**Finding the isotropic strain that gives LiF (rock salt) a target width of the top valence band**

Calculations with PBEsol in the unnamed code are used to find out at which isotropic strain the width of the top valence band of LiF (rock salt) equals 1.17 eV, to within 0.01 eV. The set of settings for which runs can be carried out is fixed to -3, -2.5, -1, -0.5, 0, +0.5, +1, +1.5, +2 and +3 %.

The first run, at -3 %, gives 1.19 eV. With the first run at the edge of the available settings already too high, the search can only continue in one direction. It proceeds to -1 %, where the result is 1.08 eV. A straight line through the last two runs reaches the target at about -2.64 %. The nearest available setting is -2.5 %, which gives 1.16 eV. With this result inside the tolerance, the workflow stops, having used three runs in total.